BaZr2PbO6 (Pmm2): finding the strain along [100] under uniaxial stress that gives the wanted mean nearest-neighbour distance

The task: find the strain along [100] under uniaxial stress at which BaZr2PbO6 (Pmm2) has a mean nearest-neighbour distance of 2.1829 Å, within 0.0010 Å. We use PBE in Quantum ESPRESSO for each run. The calculations can be done at -3.6, -2.4, -1.2 and 0 %. No other settings are available.

We start at -3.6 %. The result is 2.1721 Å. With the value too low, we look to what we know: stretching a crystal usually moves its atoms apart. This points to -2.4 %, which gives 2.1827 Å. Good, that is within the tolerance. No more runs are needed.